# Finding the share of Ge replaced by C that gives SiGe (zinc blende) the wanted transverse speed of sound

For SiGe (zinc blende), I want to know at which share of Ge replaced by C the transverse speed of sound equals 5.86 km/s to within 0.20 km/s. I run UPET with PET-MAD-S 1.6 at a series of settings to find out. I have set up calculations at 0, 25, 50, 75 and 100 % only. Settings between these values are not possible.

I started at 100 %, which gives 7.32 km/s. Since the first value, taken at one end of the available settings, was too high, the remaining candidates all lie on a single side. Next comes 50 %, and it gives 4.35 km/s.

A straight line through the last two runs reaches the target at about 75 %. The nearest available setting is 75 %, which gives 5.96 km/s. This meets the target within the tolerance, so I concluded the search after three runs.